Out of 10 crystals that contain arsenic, one with a formation energy of −2.037 eV/atom is sought, within 0.080 eV/atom. Each candidate is calculated in turn with MACE-MPA-0+D3(BJ) in MACE 0.3.16.

The mean atomic mass is already known for every candidate:

| candidate | structure | mean atomic mass (u) |
|---|---|---|
| In6SbAsP4 | Cm | 84.1 |
| Al6GaInAs8 | P1 | 59.1 |
| NbAsO4 | Pmn2_1 | 38.6 |
| In8As7P | I-42m | 92.1 |
| GaIn3As2P2 | P-4m2 | 78.2 |
| AlGa5As6 | C222 | 68.8 |
| NbAsO4 | Pnna | 38.6 |
| Al5SbAs4 | R3m | 55.6 |
| YAsO4 | I4_1/amd | 38.0 |
| Ga4SbAs3 | P-43m | 78.2 |

The search relies on a trend seen in earlier results for crystals that contain arsenic. Those with a higher mean atomic mass mostly have a higher formation energy.

The first candidate is In6SbAsP4. Its formation energy comes out as −0.151 eV/atom.

That is too high, so the next candidate has a lower mean atomic mass: NbAsO4 (Pmn2_1), with 38.6 u. It gives −2.011 eV/atom.

This crystal is the one that was looked for, and the search ends after two runs.